## Tuning the Fermi velocity of CuBi (NiAs type) through the strain along [1-100] under uniaxial stress

This study searches for the strain along [1-100] under uniaxial stress that brings the Fermi velocity of CuBi (NiAs type) to 8.71 ×10⁵ m/s, to within 0.03 ×10⁵ m/s, using PBEsol calculations in SIESTA. Only the settings 0, +1.2, +2.4 and +3.6 % were available for the runs.

Starting from +3.6 %, the first result is 8.31 ×10⁵ m/s. The opening run sat at one end of the available settings, and the value it produced was too low. The remaining candidates all lie on one side, so +1.2 % comes next. Its result is 8.71 ×10⁵ m/s. The value is close enough to the target, and the search ends after two runs.